# Finding the biaxial strain in its plane that gives ZnBi2Te4 (single layer) the ionisation energy we want

We want to find the biaxial strain in its plane at which ZnBi2Te4 (single layer) has an ionisation energy of 5.32 eV, give or take 0.01 eV. To get there, we run PBE in GPAW. We can only run it at 0, +1.2, +2.4 and +3.6 %, so those are the settings to pick from.

We start at +1.2 % and get 5.15 eV. That's too low, and from one run we can't tell which way to go, so we try +2.4 %. It gives 5.24 eV. If you draw a straight line through the last two points, it reaches the target near +3.5 %. So we go to +3.6 %, the closest available, and get 5.32 eV. So we're within the tolerance, and that ends the search.